To see where the volume per atom of CuPt (R-3m) comes to 13.125 Å³ within 0.050 Å³, I varied the pressure and calculated each case with PBEsol in the unnamed plane-wave code. Any run I do has to be at one of 0, 5, 10, 15 and 20 GPa, as no other settings are possible.

I began with 20 GPa, which gave 12.466 Å³. The last result was too low, and since pressure lowers the volume per atom, 15 GPa was the sensible next setting. That run gave 12.665 Å³. A linear estimate from the two latest runs gives about 3.4 GPa. The nearest available setting is 5 GPa, and there the result was 13.129 Å³. This meets the target of 13.125 Å³ within the tolerance, and I ended the search after three runs.

Below are all the runs I just described, in the order I made them.

| pressure (GPa) | volume per atom (Å³) |
|---|---|
| 20 | 12.466 |
| 15 | 12.665 |
| 5 | 13.129 |